I looked for the pressure that gives Ga3B2SbAs3N3 (P31m) a mean nearest-neighbour distance of 1.914 Å, allowing 0.001 Å either way. The calculations use PET-OMat-S in UPET 0.3.1. The available runs cover 0, 1.5, 3 and 4.5 GPa and nothing in between.

The run at 0 GPa comes out at 1.918 Å.

At this point the value was too high, and it is known that pressure usually brings the atoms closer together. Following that, I tried 1.5 GPa, which gave 1.911 Å.

The search ends without a match. The target, 1.914 Å, falls between the results for the neighbouring settings 0 GPa and 1.5 GPa, and neither of them is close enough. I list 1.5 GPa as the nearest, with 1.911 Å. Interpolating linearly between the two, I would expect the target at about 0.9 GPa.